### Screening crystals of space group R3m that contain selenium for a specified maximum zone-centre phonon frequency without LO shift

The question in this section is which of 11 crystals of space group R3m that contain selenium has a maximum zone-centre phonon frequency without LO shift of 258.8 cm⁻¹, to within 8.0 cm⁻¹. The maximum zone-centre phonon frequency without LO shift was calculated one candidate at a time with MACE-MPA-0 in MACE 0.3.16.

The table below lists the mean nearest-neighbour distance of each candidate, taken from earlier calculations.

```
candidate	mean nearest-neighbour distance (Å)
Cd7Se2S5	2.5955
MgZn4SeS4	2.3907
ZnAlSbSe	2.5298
Zn2TeSe	2.5397
GeSnTeSe	2.8528
Zn7Se3S4	2.3932
Hg5Se2S3	2.6227
MgHgSe2	2.6330
MgGeSeC	2.1257
AgSnTeSe	2.9201
Zn5TeSeS3	2.3980
```

Earlier results for crystals of space group R3m that contain selenium show that those with a larger mean nearest-neighbour distance mostly have a lower maximum zone-centre phonon frequency without LO shift, and this was used to guide the choice of candidates.

The first candidate is ZnAlSbSe, and its maximum zone-centre phonon frequency without LO shift comes out as 319.3 cm⁻¹. As this is too high, a crystal with a larger mean nearest-neighbour distance was needed, and MgHgSe2, at 2.6330 Å, gives 261.6 cm⁻¹. Since this is within the tolerance, the search ended here with the crystal that was being looked for, having needed two runs.